The aim is to find, among 9 films that contain gallium, one with an ionisation energy of 5.803 eV (tolerance 0.020 eV). Each candidate is calculated in turn with r2SCAN in GPAW. Geometries come from an earlier relaxation with PBE. For reference, here is the band gap of every candidate, taken from earlier calculations:

| candidate | crystal structure | film | band gap (eV) |
|---|---|---|---|
| GaInP2(11-20) | P3m1 | 8.1 Å | 1.96 |
| GaInAs2(11-20) | P3m1 | 6.3 Å | 1.12 |
| Ga5Sb2As3(110) | – | 10 Å, Sb at the surface | 0.64 |
| LiGaS2(11-20) | R3m | 9.0 Å | 2.24 |
| Al2GaAs3(100) | Imm2 | 10.2 Å | 1.14 |
| Al4GaP5(100) | I-4 | 13.1 Å | 1.12 |
| Ga3As2P(010) | Imm2 | 12.0 Å | 1.34 |
| Al2GaAsP2(11-20) | P3m1 | 5.9 Å | 0.68 |
| Ga5AsP4(100) | Imm2 | 3.9 Å | 2.18 |

Previous results for films that contain gallium say that a larger band gap mostly means a higher ionisation energy, at least within this group. The search relies on that. The calculated ionisation energy of Al2GaAsP2(11-20), the first candidate, is 5.678 eV. Since the value is too low, a larger band gap is needed. GaInAs2(11-20), with 1.12 eV, gives 5.468 eV. GaInAs2(11-20) breaks the expected trend, which shows that band gap does not account for everything. Since the value is too low, a larger band gap is needed. Ga3As2P(010), with 1.34 eV, gives 5.294 eV. Contrary to the rule of thumb, Ga3As2P(010) lands further from the target, so more than band gap matters. Since the value is too low, a larger band gap is needed. Ga5AsP4(100), with 2.18 eV, gives 5.809 eV. That is close enough to 5.803 eV to be within the tolerance, so this crystal is the one sought.